**Uniaxial stress of InSb (wurtzite) as a function of strain along [1-100] under uniaxial stress**

Calculations with LDA in SIESTA are used to find the strain along [1-100] under uniaxial stress at which InSb (wurtzite) attains a uniaxial stress of -0.928 GPa, to within 0.090 GPa. Runs can be carried out at -1.5, -0.75, +0.75 and +1.5 %, and at no other setting.

Starting at +0.75 %, the calculation returns 0.424 GPa. Physical reasoning fixes the next step. The present value is too high, and more stretching needs more tensile stress, so the search continues with -0.75 %, giving -0.425 GPa. A linear estimate from the last two results places the target near -1.64 %. The closest setting available, -1.5 %, yields -0.885 GPa. This is within the tolerance, and the search ends after three runs.